## A target density among crystals of three elements

Question: which of 13 crystals of three elements has a density of 10.755 g/cm³, within 0.400 g/cm³? The density is calculated with EAM in LAMMPS, one candidate at a time. Known beforehand is the mean atomic mass of every candidate:

| candidate | mean atomic mass (u) |
|---|---|
| Fe6Co5Pt (Pmmm) | 68.73 |
| Fe6PdPt (P4/mmm) | 79.57 |
| Ni2AuPd (I-4m2) | 105.19 |
| TiAl2Cu (R3m) | 41.34 |
| Cu2AgAu (Pmm2) | 107.98 |
| TaW2Mo2 (C2/m) | 148.11 |
| FeNiPt2 (P3m1) | 126.17 |
| CuAgPd2 (C2/m) | 96.06 |
| AlNi2Cu3 (Pm) | 55.83 |
| FeCo2Cu (P4/mmm) | 59.31 |
| AlFe2Co3 (P-3m1) | 52.58 |
| Fe2Co3Pd3 (Pmmm) | 75.97 |
| AgAuPt2 (P2/m) | 173.75 |

For crystals of three elements, a higher mean atomic mass has mostly gone with a higher density in earlier results, and the choice follows this. FeNiPt2 is calculated first and gives 16.218 g/cm³. The value exceeds the target, so the choice moves to a lower mean atomic mass. Fe6Co5Pt (68.73 u) gives 9.999 g/cm³. A linear estimate puts the target at a mean atomic mass of about 75.71 u. Fe2Co3Pd3, at 75.97 u, is the nearest remaining candidate and gives 9.838 g/cm³. Fe2Co3Pd3 does not follow the guide, as its result moved away from the target. So more than mean atomic mass matters, and the search continues. Since the value is too low, the next candidate has a higher mean atomic mass: Fe6PdPt, with 79.57 u. Result: 10.740 g/cm³. That is the crystal we were looking for, found after four runs.